Among 12 crystals of three elements, we seek one with a Debye temperature of 347 K within 20 K. The Debye temperature is calculated for one candidate at a time with PET-MAD-S 1.6 in UPET.

The candidates and their known mean atomic mass are listed as follows.

| candidate | structure | mean atomic mass (u) |
|---|---|---|
| La3AlP | Pm-3m | 95 |
| OsBiP | Pmn2_1 | 143 |
| SiSnC | P3m1 | 53 |
| TeSO6 | R-3 | 32 |
| Hf3Ti3Si4 | Amm2 | 79 |
| Si8GeC3 | Cm | 28 |
| ZnSiSb2 | I-42d | 84 |
| TiAlN2 | P-4m2 | 26 |
| TiSnS4 | Imma | 49 |
| Sr4H7F | P-43m | 31 |
| TaWGe4 | P4/mmm | 109 |
| NbMoN2 | P-31m | 54 |

Within crystals of three elements, a higher mean atomic mass has mostly been found together with a lower Debye temperature in previous results, and this observation informs which candidate is examined next.

Calculation of the Debye temperature of La3AlP, the first candidate, gives 244 K. The result being too low, the search proceeds to ZnSiSb2, whose mean atomic mass of 84 u is lower. It returns 269 K. A linear estimate places the target at a mean atomic mass of about 50 u. Among the candidates still available, TiSnS4 (49 u) lies nearest and returns 331 K. With this result, the desired crystal has been found after three runs in total.